### Which of the crystals of space group P31m that contain selenium has the wanted density?

Which of 11 crystals of space group P31m that contain selenium has a density of 5.387 g/cm³, within 0.020 g/cm³? We calculate the density for one candidate at a time with PET-MAD-S 1.6+D3(BJ) in UPET 0.3.1.

The mean atomic mass is already known for each candidate and is listed below.

```json
[
  {"candidate": "ZnBe3Cd2Te3Se3", "mean atomic mass (u)": 78},
  {"candidate": "AlGa2In9Te3Se9", "mean atomic mass (u)": 96},
  {"candidate": "GeSn2Se3S3", "mean atomic mass (u)": 71},
  {"candidate": "Al4Te2SeS", "mean atomic mass (u)": 59},
  {"candidate": "Ga12Te9SeS2", "mean atomic mass (u)": 89},
  {"candidate": "Ga12Te9Se2S", "mean atomic mass (u)": 91},
  {"candidate": "Ga2In2TeSeS2", "mean atomic mass (u)": 80},
  {"candidate": "Ga6In6TeSe9S2", "mean atomic mass (u)": 84},
  {"candidate": "Al2GaIn9Te3Se9", "mean atomic mass (u)": 94},
  {"candidate": "Ge2SnSe3S3", "mean atomic mass (u)": 66},
  {"candidate": "Zn2Cd2TeSe2S", "mean atomic mass (u)": 84}
]
```

Looking at earlier results for crystals of space group P31m that contain selenium, a higher mean atomic mass usually comes with a higher density. The search makes use of this.

1. The search opens with GeSn2Se3S3, and its density is 5.059 g/cm³.
2. Since the result is below the target, the next candidate should have a higher mean atomic mass. We pick ZnBe3Cd2Te3Se3 (78 u), which gives 5.371 g/cm³.

So this crystal is the one sought, found in two runs.